The task is to find, among 14 films with (11-20) faces, a crystal whose ionisation energy is 5.98 eV to within 0.10 eV. The ionisation energy is computed with PBE in VASP 6.6.1, one crystal after another.

The band gap of every candidate is already known from previous calculations. The values are collected here:

| candidate | crystal structure | film | band gap (eV) |
|---|---|---|---|
| Mg2SeS(11-20) | P3m1 | 10.4 Å | 3.02 |
| KBrO3(11-20) | R3m | 9.1 Å | 4.33 |
| MgSnN2(11-20) | P-6m2 | 3.7 Å | 0.32 |
| ScAlN2(11-20) | P3m1 | 10.0 Å | 2.17 |
| AlGaInSb3(11-20) | P3m1 | 6.7 Å | 0.21 |
| Sr2H3I(11-20) | P-3m1 | 8.5 Å | 2.57 |
| Ga2CS(11-20) | R3m | 8.8 Å | 0.68 |
| MgAlGaO4(11-20) | R3m | 6.3 Å | 2.46 |
| Mg4Te3Se(11-20) | P3m1 | 9.0 Å | 2.58 |
| BaCd2BiSb(11-20) | P3m1 | 9.9 Å | 0.41 |
| In3As2P(11-20) | P3m1 | 6.5 Å | 0.62 |
| Zn3Cd2S5(11-20) | R3m | 4.0 Å | 2.47 |
| Al3In2Sb5(11-20) | R3m | 4.5 Å | 1.28 |
| Li2IrReO6(11-20) | R-3 | 5.1 Å | 0.39 |

Previous results for films with (11-20) faces indicate that the ionisation energy is mostly higher when the band gap is larger. That helps us choose among the candidates.

Our first candidate, In3As2P(11-20), gives 5.02 eV. The result is below target, so ScAlN2(11-20), with a larger band gap of 2.17 eV, is next. It gives 4.26 eV. The value for ScAlN2(11-20) departs from the target, contrary to the guide. The band gap is evidently not the only thing that matters, so we keep searching. As the value falls short of the target, the next candidate is chosen with a larger band gap. This is KBrO3(11-20) (4.33 eV), which yields 6.54 eV. That is too high, so the next candidate has a smaller band gap: Mg4Te3Se(11-20), with 2.58 eV. It gives 5.93 eV. We have found the crystal we were looking for, after four runs.